Finding the biaxial strain in the (100) plane that gives BeO (P4_2/mnm) a target median optical transition energy

At which biaxial strain in the (100) plane does the median optical transition energy of BeO (P4_2/mnm) come to 18.29 eV, within 0.02 eV? To answer this, r2SCAN (shifted to the DD-RSH-CAM gap) calculations are run in VASP at several settings. Only the settings 0, +1, +2 and +3 % can be computed.

A first run is made at 0 %. It gives 18.76 eV. With the first run at the edge of the available settings already too high, the search can only continue in one direction. It proceeds to +2 %, where the result is 18.44 eV. From the last two runs, a linear estimate puts the target at about +2.9 %. The run is made at +3 %, the nearest available setting, and gives 18.28 eV. With this result inside the tolerance, the workflow stops, having used three runs in total.